# Solution sheet: strain along [0001] under uniaxial stress and the band gap of Mg2Zn2CdO5 (R3m)

We look for the strain along [0001] under uniaxial stress that brings the band gap of Mg2Zn2CdO5 (R3m) to 2.04 eV. A deviation of 0.01 eV is allowed. The method is HSE06, in VASP 6.6.1. The crystal structures were relaxed beforehand with a different method, r2SCAN. Runs are possible only at -3, -1.5, 0, +1.5 and +3 %.

The first run is at +3 %. It gives 1.98 eV. Run one used an end setting and came out too low. That leaves settings on one side only. Next is 0 %, which gives 2.09 eV.

Draw a straight line through the last two results. It meets the target near +1.4 %. So the next run is at +1.5 %, which gives 2.04 eV. This is within the tolerance. The search ends.